The target is a strain normal to the plane of -0.613 % for SrHfAl2O6 (Imm2), with an accepted deviation of 0.080 %. The required biaxial strain in the (001) plane is found from a series of PBE calculations in VASP. No setting other than -1.6, -0.8, +0.8 and +1.6 % can be used in a run.

A first calculation at +1.6 % yields -0.856 %.

So far the result is too low. It is known that a crystal that is stretched in a plane usually gets thinner across it. The search is therefore moved to +0.8 %, and -0.433 % is obtained.

The search is closed without a setting that meets the tolerance. For +0.8 % and +1.6 %, neighbouring settings, the results enclose the target of -0.613 %, but both miss it by more than allowed. +0.8 % gives the closer result, -0.433 %. From a linear fit through the two results, about +1.14 % is estimated for the target.